# Adjusting biaxial strain in the (100) plane to reach a target density for Fe4Co3Ni (I4/mmm)

At which biaxial strain in the (100) plane does the density of Fe4Co3Ni (I4/mmm) come to 8.58 g/cm³ within 0.03 g/cm³? This was determined from a series of PET-OMat-S calculations performed with UPET. Runs are available at -2.4, -1.2, 0, +1.2 and +2.4 % and at no other settings.

The first run, at -1.2 %, gives 8.43 g/cm³.

The value obtained so far is too low. Since stretching a crystal usually lowers its density, the next run was made at -2.4 %, which gives 8.59 g/cm³.

This lies within the tolerance, and the search ends here.